Searching crystals that contain indium for one with the wanted minimum direct gap

The question was which of these 14 crystals that contain indium reaches a minimum direct gap of 4.1 eV, give or take 0.1 eV. I worked through them one by one with r2SCAN in GPAW 26.7.0. Earlier calculations give the volume per atom for each candidate, as follows:

```
candidate   structure  volume per atom (Å³)
InS              Pnnm                 24.60
In5CuSe4S4       Cmm2                 26.45
InBr3            R-3c                 29.73
ScInO3           P3m1                 11.75
In5As3P2           C2                 27.29
KHf2InO6       P4/mmm                 13.54
AlIn2As2P       I-4m2                 25.57
AlIn2Sb2As      I-4m2                 30.76
InAgSe2         P-4m2                 28.00
GaIn2As3         Imm2                 26.43
In2CdTe4          I-4                 36.06
AlInSbP          Pmm2                 27.16
ScInO3            R-3                 12.21
Ga3In2Sb5        Imm2                 31.06
```

Earlier results for crystals that contain indium show that those with a larger volume per atom mostly have a smaller minimum direct gap, so I used that to guide my choice.

The first candidate was InS. Its minimum direct gap is 2.2 eV. As the last result was too low, the search moved to a smaller volume per atom and took ScInO3 (R-3) (12.21 Å³), giving 4.1 eV. That makes this the crystal I was after, matching 4.1 eV closely enough.